Target for BAs (zinc blende): a minimum direct gap of 3.104 eV, within 0.040 eV. I change the strain along [111] under uniaxial stress and calculate each setting with PBE in FLEUR. Before these runs, the structures were relaxed with PBEsol. I can only run the calculations at 0, +1.2, +2.4 and +3.6 %.

Run 1 at 0 %: 3.283 eV. My starting point was already at the end of the range, and the result there was too high. That leaves only one direction to go, so the next run was +2.4 %, which gave 2.838 eV. The linear estimate from the last two runs is about +1.0 %. I used +1.2 %, the closest setting, and got 3.079 eV. Close enough to 3.104 eV. Search done.